Locating a crystal with a set volume per atom among crystals of space group R3 that contain oxygen

Among 13 crystals of space group R3 that contain oxygen, one with a volume per atom of 12.356 Å³ (tolerance 0.100 Å³) is sought. Candidates are calculated one by one using PET-OMAD-S in UPET.

Values of mean atomic mass, available for all candidates, are given in the following table.

| candidate | mean atomic mass (u) |
|---|---|
| Li7TaO6 | 23.3 |
| YAl3O6 | 26.6 |
| MgCdSn2O6 | 47.0 |
| LiV2HO6 | 20.6 |
| Na2TaNbO6 | 41.6 |
| Y3ScO6 | 40.8 |
| Li2VBiO6 | 37.0 |
| Mg2SiGeO6 | 24.5 |
| MgZnW2O6 | 55.3 |
| AlIn3O6 | 46.7 |
| Ga3InO6 | 42.0 |
| ZnHgSn2O6 | 59.9 |
| Na2TiMoO6 | 28.6 |

The choice of candidates follows a trend seen earlier for crystals of space group R3 that contain oxygen. Where the mean atomic mass is higher, the volume per atom is mostly larger as well.

Starting with MgZnW2O6, the calculated volume per atom is 10.533 Å³. This is too low, so a crystal with a higher mean atomic mass is next: ZnHgSn2O6, with 59.9 u. It gives 12.306 Å³. This is the crystal that was looked for, and the search ends.